The pressure needed for a given density of WSe2 (P6_3/mmc)

The question here is at which pressure the density of WSe2 (P6_3/mmc) reaches 9.78 g/cm³, within 0.02 g/cm³. Calculations with LDA in VASP 6.6.1 answer it. Since the calculations can only be done at 0, 0.5, 1, 1.5 and 2 GPa, the question really comes down to which of these settings gets closest.

Starting at 0 GPa, the value is 9.63 g/cm³.

The current result is too low, and pressure raises the density. Putting those two together, the next setting to try was 0.5 GPa. It gave 9.74 g/cm³.

Moving in the same direction was correct but did not go far enough. At 1 GPa, further along, the value is 9.83 g/cm³.

Between 0.5 GPa and 1 GPa there is no setting left to try, and neither result is within the tolerance of the target. The target, 9.78 g/cm³, lies between them. The nearest result is that of 0.5 GPa, 9.74 g/cm³, and a linear interpolation puts the crossing at about 0.72 GPa.